## VHI (P6_3/mmc): the pressure for a given mean nearest-neighbour distance

This search looks for the pressure that gives VHI (P6_3/mmc) a mean nearest-neighbour distance of 2.00 Å ± 0.01 Å. The runs are made with MACE-MPA-0 in MACE. The available settings are limited to 0, 2, 4 and 6 GPa.

A first calculation at 0 GPa yields 2.10 Å. So far the value is too high. It is known that pressure usually brings the atoms closer together. This points to 4 GPa as the next setting. The result is 2.02 Å. The last step went the right way, but not far enough. The next run goes further, to 6 GPa. It gives 2.00 Å. This is within the tolerance of the target. The search ends with three runs in total.